This search looks for the share of P replaced by As that brings the mean nearest-neighbour distance of In4SbP3 (I-42m) to 2.6114 Å (tolerance 0.0030 Å). Calculations use PBEsol in VASP. The available settings are limited to 0, 33.3, 66.7 and 100 %, and the answer must be sought among these.

The first run, at 0 %, gives 2.5810 Å. First run was at the edge of the available settings, and the value fell short. That leaves only settings on one side to try. Running 33.3 % next: 2.6108 Å. This falls within the tolerance of the target, and the search ends after two runs.